# A wanted volume per atom among crystals of space group R3m that contain phosphorus

One candidate at a time, GFN1-xTB calculations in tblite 0.8.0 give the volume per atom of 12 crystals of space group R3m that contain phosphorus until one reaches 29.84 Å³, within 0.70 Å³.

Known in advance, the mean atomic mass of each candidate is listed below:

| candidate | mean atomic mass (u) |
|---|---|
| B5As4P | 38.47 |
| Al6GaP7 | 32.03 |
| In7Sb2P5 | 85.87 |
| Al4AsP2N | 32.35 |
| B5P3N2 | 17.50 |
| AlIn4As2P3 | 72.90 |
| Ga2In2As3P | 78.10 |
| GaIn3As3P | 83.74 |
| In4BiAsP2 | 100.64 |
| AlB4P4N | 20.81 |
| Al6GaAs6P | 50.87 |
| Al2Ga3P5 | 41.80 |

The choice rests on earlier results for crystals of space group R3m that contain phosphorus. There, the volume per atom is mostly larger where the mean atomic mass is higher.

B5P3N2 comes first, with a volume per atom of 9.60 Å³. To bring the value up, the next candidate has a higher mean atomic mass: In4BiAsP2 (100.64 u). It returns 30.21 Å³. With this result, the crystal sought is identified.